## Finding a crystal with a chosen Young's modulus among crystals of two elements

Which of 12 crystals of two elements has a Young's modulus of 156.55 GPa, within 7.00 GPa? To answer this, candidates are calculated one after another with MACE-MPA-0 in MACE.

For each candidate, the volume per atom was already available from earlier calculations:

| candidate | volume per atom (Å³) |
|---|---|
| PdAs2 (C2/c) | 20.402 |
| KAs2 (cubic Laves) | 24.222 |
| AlNi3 (Cu3Au type) | 11.293 |
| SiO2 (P3_221) | 13.372 |
| Co2Ag3 (R-3m) | 15.326 |
| PdPt3 (R-3m) | 15.599 |
| Ge7C (Amm2) | 20.188 |
| Pd2Pt3 (R-3m) | 15.515 |
| PtRu5 (P-6m2) | 14.137 |
| SiC (Imm2) | 11.411 |
| Bi2O5 (Cmmm) | 17.920 |
| PdS (rock salt) | 16.234 |

The next candidate was chosen using a trend from earlier results for crystals of two elements: a larger volume per atom mostly goes with a lower Young's modulus.

For the first candidate, Bi2O5, the result is 56.17 GPa. The value lies below the target. The next candidate, PtRu5, has a smaller volume per atom of 14.137 Å³ and gives 443.59 GPa. A linear estimate from the last two results points to a volume per atom of about 16.940 Å³. The closest remaining candidate is PdS, with 16.234 Å³, which gives 74.25 GPa. From a straight line through the last two results, the target should lie at a volume per atom of about 15.767 Å³. PdPt3, at 15.599 Å³, is the nearest of those left and gives 155.08 GPa. This is within the tolerance, and the search ended after four runs with this crystal.